**Searching films that contain oxygen for a target electron affinity**

Which of these 12 films that contain oxygen reaches an electron affinity of 6.306 eV, to within 0.200 eV? To find out, we run HSE06@PBE calculations in GPAW, one crystal after another. Structure relaxation was done in an earlier step, using PBE. Earlier calculations give the band gap of all candidates, collected in the following table.

| candidate | crystal structure | film | band gap (eV) |
|---|---|---|---|
| Al4GeO8(001) | C2/m | 22.8 Å | 3.7 |
| GeO2(001) | Pa-3 | 4.8 Å | 2.6 |
| Al2GaBiO6(0001) | – | 9 Å, Bi at the surface | 4.7 |
| HfO2(010) | Pca2_1 | 5.1 Å | 5.2 |
| NbInO4(001) | P2/c | 10.4 Å | 4.3 |
| SiGeN2O(010) | Cc | 8.6 Å | 3.6 |
| MgO(11-20) | P6_3/mmc | 3.5 Å | 4.5 |
| AlGaTeO6(100) | P-42_1m | 6.9 Å | 2.8 |
| LiO(11-20) | P6_3/mmc | 7.9 Å | 4.0 |
| Ba2SO(11-20) | P3m1 | 9.2 Å | 3.1 |
| TaNO(001) | P2_1/c | 5.2 Å | 3.1 |
| LaBO3(010) | P2_1/m | 10.3 Å | 6.4 |

The search draws on a trend seen in earlier results for films that contain oxygen: a larger band gap mostly comes with a smaller electron affinity.

For TaNO(001), the first candidate, we get 4.037 eV. The result is below the target. Next is GeO2(001), whose band gap is smaller at 2.6 eV, and it comes out at 6.256 eV. This crystal meets the target within the tolerance. The search took two runs in total.